## Finding the pressure that gives CaLiAlAg (F-43m) the wanted mean nearest-neighbour distance

My target is a mean nearest-neighbour distance of 2.851 Å for CaLiAlAg (F-43m), with a tolerance of 0.008 Å. I vary the pressure and calculate each setting with PBE in SIESTA 5.4.2. For this question I am limited to the settings 0, 2.5, 5, 7.5 and 10 GPa, and I cannot place runs between them.

My first calculation was at 0 GPa. The result is 2.974 Å. The value so far was too high. Since pressure usually brings the atoms closer together, I moved to 5 GPa, on the side this points to, and obtained 2.881 Å.

A straight line through the last two runs reaches the target at about 6.6 GPa. The nearest available setting is 7.5 GPa, which gives 2.846 Å. That is close enough to the target of 2.851 Å, and the search ends here.